In this example, the question is at which strain along [001] under uniaxial stress the volume per atom of Ni2SiGe (Pmm2) reaches 12.07 Å³, within 0.01 Å³. To answer it, we run calculations with PBEsol in VASP. For this question, the allowed settings are 0, +0.8, +1.6 and +2.4 %. A run at any other setting is not possible.

To begin, a run at +0.8 % yields 12.11 Å³.

So far the value is too high. Since stretching a crystal usually gives it more volume, the next setting should lie on the side this points to, so we try 0 %. It gives 12.07 Å³.

We are now within the tolerance, which ends the search after two runs.